# Matching a target substitution energy within a set of point defects in crystals that contain bromine

The question is which of 8 point defects in crystals that contain bromine has a substitution energy of 0.670 eV, within 0.100 eV. The substitution energy is calculated for one candidate at a time with PBEsol in Quantum ESPRESSO 7.5.

The table below lists the distance to the site's neighbours of each candidate, as known from earlier calculations.

```
candidate  crystal structure                      defect  mean distance to neighbours (Å)
BaSrBrN                  R3m   C-doped, cell of 28 atoms                            2.776
KBr                CsCl type  Se-doped, cell of 32 atoms                            3.400
RbBr               rock salt   O-doped, cell of 32 atoms                            3.163
LiH2BrO                 Cmcm   I-doped, cell of 40 atoms                            2.406
LiBr               rock salt  Cl-doped, cell of 32 atoms                            2.617
Cu4BrCl3                P3m1   S-doped, cell of 32 atoms                            2.155
CaBr2                   Pnnm   I-doped, cell of 24 atoms                            3.058
PbBrF                 P4/nmm   S-doped, cell of 24 atoms                            3.344
```

Earlier results for point defects in crystals that contain bromine suggest that a larger distance to the site's neighbours usually goes with a higher substitution energy, and we use that to guide the choice.

For the first calculation I took C-doped BaSrBrN. The result is 3.838 eV. This is too high. Going to a smaller distance to the site's neighbours leads to S-doped Cu4BrCl3, at 2.155 Å, which gives 0.153 eV. That falls short, so the next candidate is I-doped LiH2BrO, with a larger distance to the site's neighbours of 2.406 Å. Its result is 0.659 eV. This crystal matches the target within tolerance, which ends the search.